Finding a crystal with the wanted mean nearest-neighbour distance among crystals of four elements

This page follows a search among 14 crystals of four elements for a mean nearest-neighbour distance of 2.5851 Å, within 0.0200 Å. Each candidate gets its own PBE+D3(BJ) calculation in VASP 6.6.1.

The following table gives the mean atomic mass, known in advance, for each candidate.

\begin{tabular}{lrr}
\hline
candidate & structure & mean atomic mass (u) \\
\hline
MgCrPCl & R3m & 35.7 \\
TaNb3Br4N4 & P3m1 & 69.6 \\
GaBSbN & P-6m2 & 54.1 \\
Ta2WMoS8 & Pmm2 & 74.8 \\
TaMo3Te3Se5 & Pm & 103.9 \\
InAuNCl & R3m & 90.3 \\
Sc2Sb2Te5Se & Pm & 105.0 \\
Nb3MoSeS7 & P3m1 & 56.5 \\
LaBiSe2O & P4/nmm & 104.4 \\
ZrSnSe2S2 & P-3m1 & 72.0 \\
Ca3TaBiO7 & I4mm & 51.8 \\
VW2MoSe8 & P-6m2 & 95.5 \\
ZnAg2SiO4 & P-3m1 & 46.7 \\
MoSnSeS3 & Pm & 65.0 \\
\hline
\end{tabular}

Among crystals of four elements, a higher mean atomic mass mostly goes with a larger mean nearest-neighbour distance, according to earlier results. This guides which candidate we try.

Our first calculation, for TaNb3Br4N4, yields 2.2542 Å. The value falls short, and TaMo3Te3Se5 (mean atomic mass 103.9 u, which is higher) comes next, giving 2.5883 Å. This crystal matches the target of 2.5851 Å, and the search ends.